The question here is which of 10 crystals that contain oxygen has a density of 6.4 g/cm³, within 0.2 g/cm³. I calculated the density for one candidate at a time with PBE in GPAW.

The mean atomic mass of each candidate is already known and is listed below.

| candidate | mean atomic mass (u) |
|---|---|
| TiSiO4 (I4_1md) | 23 |
| CdCO3 (R-3c) | 34 |
| Na3BiO4 (P2/c) | 43 |
| Pb6Te5O (C2/m) | 158 |
| Mg3Zn3Cd2O8 (P3m1) | 39 |
| P2TeO8 (Pnnm) | 29 |
| SrCaTiNbO6 (F-43m) | 36 |
| Sb2O3 (Fdd2) | 58 |
| HfO2 (P2_1/c) | 70 |
| GaInO3 (P6_3/mmc) | 47 |

Earlier results for crystals that contain oxygen show that those with a higher mean atomic mass mostly have a higher density, and I used this to guide the choice.

I began with CdCO3, which gave 4.8 g/cm³.

This is too low, so I turned to a crystal with a higher mean atomic mass: HfO2, whose mean atomic mass is 70 u. It gave 9.8 g/cm³.

From the last two results, a linear estimate pointed to a mean atomic mass of about 46 u. Among the remaining candidates, GaInO3 was closest, with 47 u, and its result was 6.4 g/cm³.

Its value matches the target of 6.4 g/cm³ within the tolerance, so this is the crystal I was looking for.